We require the biaxial strain in the (001) plane that brings the in-plane stress of Zn3Hg2Te5 (I-4m2) to 1.386 GPa (tolerance 0.200 GPa). Runs were made with LAMMPS 22 Jul 2025 at the Stillinger-Weber level. Calculations can only be run at the following settings: -3, -1.5, +1.5 and +3 %.

A first calculation at +3 % yields 1.887 GPa. The value so far is too high. Since more stretching needs more tensile stress, the next setting is +1.5 %, on the side this indicates. It gives 0.971 GPa. No available setting is acceptable. The results for +1.5 % and +3 %, adjacent in the range, lie either side of the target of 1.386 GPa but both outside tolerance. +1.5 % gives the nearer value, 0.971 GPa, and linear interpolation suggests about +2.2 %.